Finding the biaxial strain in the (001) plane that gives Ni4SiGe3 (Pm) its wanted volume per atom

We ask at which biaxial strain in the (001) plane the volume per atom of Ni4SiGe3 (Pm) reaches 13.631 Å³, within 0.030 Å³, and answer this with calculations using PBE in VASP. Runs are available at -2, -1, 0, +1 and +2 % and at no other settings.

We begin at 0 % and obtain 13.361 Å³. The value so far is too low. Since stretching a crystal usually gives it more volume, the search moves to +2 %, which gives 13.622 Å³. With this result inside the tolerance, the search concludes.